At which biaxial strain in the (110) plane does the volume per atom of Ge3Sn (P-4m2) reach 25.99 Å³, within 0.06 Å³? We answer this with r2SCAN calculations in VASP 6.6.1. The choice is limited to -1, 0, +1 and +2 %. A run at a setting in between is not possible.

The first setting is -1 %. It gives 25.51 Å³. With the value too low, and knowing that stretching a crystal usually gives it more volume, we choose +1 %. This run gives 26.13 Å³. Since the target falls between the results at -1 % and +1 %, we go to 0 %. There we obtain 25.82 Å³. There is no setting between 0 % and +1 %. The target, 25.99 Å³, falls between their results, but neither is close enough. The best we can do is +1 %, which gives 26.13 Å³. If the value changed linearly between the two, it would reach the target at about +0.5 %.